The strain along [11-20] under uniaxial stress at which Li2TaNbO6 (R3) reaches a set mean nearest-neighbour distance

The mean nearest-neighbour distance of Li2TaNbO6 (R3) depends on the strain along [11-20] under uniaxial stress. The aim is a value of 1.9203 Å, within 0.0010 Å. The runs use PBEsol in VASP. Calculations are available only at -2.4, -1.2, 0, +1.2 and +2.4 %.

Run 1 is at 0 % and gives 1.9316 Å. A result that is too high calls for a change of setting. The change is chosen because stretching a crystal usually moves its atoms apart. -2.4 % is taken next. It yields 1.9175 Å. The runs at -2.4 % and 0 % lie on either side of the target. A run at -1.2 % follows. Its result is 1.9243 Å. Between -2.4 % and -1.2 % there is no further setting. Their results enclose the target of 1.9203 Å. Neither lies within the tolerance. -2.4 % is closest, with 1.9175 Å. The target would be reached at about -1.9 % on a straight line.